In this part I wanted to find out at which biaxial strain in the (010) plane the volume per atom of Zr3HfC4 (C2/m) reaches 12.6 Å³, within 0.1 Å³. To answer this I ran calculations with RPBE in SIESTA. The settings available to me were -3, -1.5, 0, +1.5 and +3 %, and no others.

For a starting point I chose 0 %. This gave 13.1 Å³. The value so far was too high. Since stretching a crystal usually gives it more volume, I moved to −3 %, which gave 12.6 Å³. Because this result is within the tolerance of the target, I did not need any further runs.